We look for the pressure that gives InCuO2 (R-3m) a linear thermal expansion coefficient at 300 K of 4.2 ×10⁻⁶/K, within 0.1 ×10⁻⁶/K. Each run is a PBEsol calculation in Quantum ESPRESSO. Runs were possible at a fixed set of settings only. These were 0, 1.5, 3 and 6 GPa.

The search begins at 6 GPa, with a result of 2.2 ×10⁻⁶/K. The first run sat at one end of the range of settings, and its value was too low. That leaves only settings on one side. The next run uses 3 GPa. It gives 3.1 ×10⁻⁶/K.

A linear estimate puts the target at roughly -0.7 GPa. We try 0 GPa, the nearest setting, and get 4.2 ×10⁻⁶/K. That meets the target of 4.2 ×10⁻⁶/K, so the search is over.